To establish the share of Ga replaced by Al at which the lattice parameter c of GaCuO2 (R-3m) equaled 16.768 Å to within 0.010 Å, a series of LDA calculations was run in Quantum ESPRESSO. Only the settings 0, 33.3, 66.7 and 100 % were available for the calculations.

The first run, at 66.7 %, gave 16.831 Å. The value so far was too high, so a second calculation was performed at 100 % to determine the direction. This gave 16.765 Å. With this value within the tolerance, the search ended.